# Selection of a crystal with a target shear modulus from crystals of space group P4/mmm

Calculations with PBE in the unnamed plane-wave code are used to identify which of 11 crystals of space group P4/mmm has a shear modulus of 25.1 GPa, within 4.0 GPa. The candidates are treated one at a time.

The following table lists the mean nearest-neighbour distance of the candidates, taken from earlier calculations.

| candidate | mean nearest-neighbour distance (Å) |
|---|---|
| CaSn2PbO6 | 2.21 |
| TaMoC2 | 2.21 |
| Cu2AgSn | 2.79 |
| CaLa2CdAg4 | 3.19 |
| HfAl2SnO6 | 2.00 |
| Mg6Zn2BN | 2.36 |
| BaLaCu2O6 | 2.12 |
| BaMg4Si3 | 2.78 |
| GaFe2Co | 2.53 |
| Eu2TeS | 3.12 |
| TiAlIr2 | 2.68 |

Within crystals of space group P4/mmm, earlier results show a lower shear modulus mostly accompanying a larger mean nearest-neighbour distance, which guides the selection. For TaMoC2, the first candidate, the calculated shear modulus is 193.4 GPa. The result lies above the target. Moving to a larger mean nearest-neighbour distance, the next candidate is CaLa2CdAg4, at 3.19 Å, and it gives 13.2 GPa. A straight line through the last two results puts the target at a mean nearest-neighbour distance of about 3.13 Å. Of the remaining candidates, Eu2TeS comes nearest (3.12 Å), and it gives 28.8 GPa. The search is complete, since this crystal meets the target, 25.1 GPa.